### Search over biaxial strain in its plane for a target minimum direct gap in WMoS4 (single layer)

The aim is to find the biaxial strain in its plane that brings the minimum direct gap of WMoS4 (single layer) to 1.71 eV, within 0.01 eV. We answer this with PBE in VASP. The available settings are limited to -0.5, 0, +0.5 and +1 %.

The search begins at −0.5 %, which gives 1.76 eV. The result at the extreme setting exceeds the target, which leaves settings on a single side. Of these, 0 % is the next to run, and it returns 1.71 eV. The search therefore ends after two runs, since the result falls within the tolerance.